This search goes through 8 crystals of three elements to find one with a minimum direct gap of 0.455 eV, within 0.100 eV. The minimum direct gap is calculated for one candidate at a time, using PBE in VASP 6.6.1.

For each candidate, the mean nearest-neighbour distance is already known from earlier calculations:

```
candidate  structure  mean nearest-neighbour distance (Å)
Mn2BiBr        P-6m2                               2.8762
KFeTe2          C2/c                               2.8088
Sc3GaN4         R-3m                               2.2220
Ga5AsP4          R3m                               2.3907
GaAlN2        Pca2_1                               1.9147
AlIn6P7          R3m                               2.5319
ZnSiO3           R3c                               1.8382
HfPbO3          P4mm                               2.1548
```

The choice is guided by a trend seen in earlier results for crystals of three elements: the ones with a larger mean nearest-neighbour distance mostly have a smaller minimum direct gap.

The first candidate is Sc3GaN4, and its minimum direct gap comes out as 1.575 eV.

Too high, so the next candidate should have a larger mean nearest-neighbour distance. We take AlIn6P7 (2.5319 Å) and get 0.667 eV.

That is too high. The next candidate, KFeTe2, has a larger mean nearest-neighbour distance (2.8088 Å) and gives 0.393 eV.

So this crystal matches within the tolerance, and the search stops here.